Which of 11 films with (010) faces has an ionisation energy of 8.4 eV, within 0.1 eV? We calculate the ionisation energy for one candidate at a time with HSE06@PBE in GPAW. The geometries used here come from earlier relaxations with r2SCAN.

The table below lists the band gap of each candidate from earlier calculations.

```
candidate,crystal structure,film,band gap (eV)
NaHO(010),P2_1/m,8.4 Å,4.3
TaTlS3(010),Pnma,5.2 Å,2.3
ZrHfO4(010),Pc,15.7 Å,5.7
BiSeI(010),Pnma,4.2 Å,2.9
CdP2(010),Pna2_1,5.5 Å,1.5
In3AsP2(010),Imm2,12.6 Å,1.3
AlIn2As3(010),Imm2,12.6 Å,1.5
ZnSnAsP(010),Cc,12.2 Å,1.1
CaLiN(010),Pnma,5.4 Å,1.5
MgCd2S3(010),Imm2,18.4 Å,2.8
CaCl2(010),Pnnm,16.0 Å,6.9
```

Earlier results for films with (010) faces suggest a rule. Those with a larger band gap mostly show a higher ionisation energy, and this steers the choice.

First we calculate TaTlS3(010): the ionisation energy is 6.8 eV. Since the value is below the target, the next choice is NaHO(010), whose band gap is larger at 4.3 eV. The result is 5.7 eV. NaHO(010) went the wrong way relative to the target. The band gap does not tell the whole story, so the search continues. We need a higher value and therefore a larger band gap. The next candidate, CaCl2(010) (6.9 eV), yields 8.8 eV. This is too high, so the next candidate has a smaller band gap: ZrHfO4(010), with 5.7 eV. It gives 8.5 eV. With this result the target of 8.4 eV is met, and the search among the crystals is complete.